Among 10 crystals of space group P6_3/mmc, one is sought whose bulk modulus lies within 3.00 GPa of 88.17 GPa. The bulk modulus is obtained candidate by candidate from rVV10 calculations in the unnamed plane-wave code.

The table below lists the volume per atom for each candidate, taken from earlier calculations.

| candidate | volume per atom (Å³) |
|---|---|
| MoSe2 | 21.3 |
| B3AsN2 | 12.5 |
| B3PN2 | 11.7 |
| WO2 | 11.7 |
| WTe2 | 26.6 |
| ZrTe2 | 32.0 |
| MoS2 | 18.5 |
| NbSe2 | 23.0 |
| VTe2 | 26.6 |
| MoTe2 | 26.6 |

Within crystals of space group P6_3/mmc, earlier work shows that a lower bulk modulus is mostly found together with a larger volume per atom, and candidates are chosen accordingly.

For MoTe2, the first candidate, the bulk modulus comes out at 40.09 GPa. With the result below the target, B3AsN2 follows, having a volume per atom of 12.5 Å³, which is smaller. Its result is 89.91 GPa. With the target of 88.17 GPa met within the tolerance, the search ends here, after two runs, with this crystal.